## Which share of Sb replaced by As gives GaAlSb2 (R3m) the density I want

The question here is which share of Sb replaced by As gives GaAlSb2 (R3m) a density of 4.412 g/cm³, within 0.020 g/cm³. I calculated it with PBE in GPAW. The only settings available for runs are 0, 25, 50, 75 and 100 %.

First run: 50 %, result 4.548 g/cm³. That is too high, and one run does not show which way to go, so I tried 75 %. It gives 4.425 g/cm³. That is close enough to 4.412 g/cm³, so I ended the search here.